Target minimum direct gap among crystals of space group I4/mmm that contain sulfur

This page records a search among 16 crystals of space group I4/mmm that contain sulfur for a minimum direct gap of 1.23 eV, with a tolerance of 0.08 eV. Each candidate is calculated in turn with PBE in VASP.

The mean nearest-neighbour distance of each candidate is already known from earlier calculations and is listed below.

```
candidate   mean nearest-neighbour distance (Å)
Pb5Te4S                                    3.15
Pb3Te2S                                    3.09
Ba2ZrS4                                    2.70
Sc2TiS4Cl2                                 2.43
Sc2SO2                                     2.27
Mg5Te4S                                    2.78
ZnPb3Se2S2                                 2.78
Bi2SO2                                     2.51
BaS2                                       2.49
Ba2HfS4                                    2.69
ZnPb2S3                                    2.50
NaAgS                                      2.50
Mg3ZnSe2S2                                 2.66
RbAgS                                      2.69
SnPb4S5                                    2.96
BaCu2S2                                    2.58
```

Earlier results for crystals of space group I4/mmm that contain sulfur show that those with a larger mean nearest-neighbour distance mostly have a smaller minimum direct gap, which guides the choice. For Ba2ZrS4, the first candidate, the calculated minimum direct gap is 0.80 eV. The result is too low. Choosing a smaller mean nearest-neighbour distance, we take BaCu2S2, whose mean nearest-neighbour distance is 2.58 Å, and get 0.60 eV. With BaCu2S2, the result moves further from the target rather than closer, so the mean nearest-neighbour distance alone cannot guide the search. We keep going. Since the value is too low, a crystal with a smaller mean nearest-neighbour distance comes next. That is Sc2TiS4Cl2, at 2.43 Å, and it yields 1.15 eV. This is the crystal we were looking for, so the search ends here.